Objective: find the strain along [111] under uniaxial stress at which the density of CaSn3 (Cu3Au type) reaches 5.98 g/cm³ within 0.01 g/cm³. Each run is a PET-OMat-S calculation in UPET 0.3.1. Runs are available only at the following settings: -2.4, -1.2, 0, +1.2 and +2.4 %.

First run: setting 0 %, result 6.05 g/cm³.
The current result is too high. It is known that stretching a crystal usually lowers its density. Accordingly, +2.4 % is chosen next. Result: 5.98 g/cm³.
This meets the target within the tolerance, which concludes the search.